Required strain along [001] under uniaxial stress for a given mean nearest-neighbour distance of NbW6 (Fmmm)

For NbW6 (Fmmm) I looked for the strain along [001] under uniaxial stress that gives a mean nearest-neighbour distance of 2.761 Å, accepting a deviation of up to 0.001 Å. The calculations were done with PET-OMat-S in UPET. My runs are limited to -1, -0.5, 0, +0.5 and +1 %.

The first run, at 0 %, gives 2.753 Å. It is known that stretching a crystal usually moves its atoms apart. The value I have is too low, so I stepped to +0.5 % on the appropriate side and obtained 2.759 Å. Since the change went the right way but fell short, the next setting is +1 %, further along. Result: 2.761 Å. This is close enough to the target of 2.761 Å, and the search ends after three runs.